# A search over the biaxial strain in the (110) plane for the volume per atom of Eu3FeO (Pm-3m)

The volume per atom of Eu3FeO (Pm-3m) depends on the biaxial strain in the (110) plane, and the task is to find the setting at which it equals 23.818 Å³ within 0.040 Å³. All calculations use PBE in VASP. The calculations are possible at the settings -3, -2, -1 and 0 % and at no others.

At −3 %, the first run gives a value of 23.336 Å³. So far the value is too low. Since stretching a crystal usually gives it more volume, the next setting should lie on the side that corrects this, and −2 % was chosen. It gave 23.658 Å³. The direction of the last step was right, but its size was not sufficient. At −1 %, further along, the calculation gives 23.794 Å³. With this result the target of 23.818 Å³ is met within the tolerance, and the search ends.